Search over biaxial strain in the (11-20) plane for a prescribed maximum zone-centre phonon frequency without LO shift of Li (hcp)

Objective: find the biaxial strain in the (11-20) plane at which the maximum zone-centre phonon frequency without LO shift of Li (hcp) reaches 288.24 cm⁻¹ within 2.00 cm⁻¹. Each run is a PBEsol calculation in Quantum ESPRESSO. Runs are available only at the following settings: 0, +1.2, +2.4 and +3.6 %.

The first run is made at 0 % and gives 319.41 cm⁻¹. First run: boundary setting, value too high. Consequently only one direction is open. The next run, with +1.2 %, returns 309.21 cm⁻¹. From a linear estimate the target lies at about +3.7 %. At +3.6 %, the nearest available setting, the value is 287.57 cm⁻¹. The tolerance is met. No further runs are made.

The following table lists the runs above in the order in which they were made.

<table>
<tr><th>strain (%)</th><th>max. phonon at Γ, no LO shift (cm⁻¹)</th></tr>
<tr><td>0</td><td>319.41</td></tr>
<tr><td>1.2</td><td>309.21</td></tr>
<tr><td>3.6</td><td>287.57</td></tr>
</table>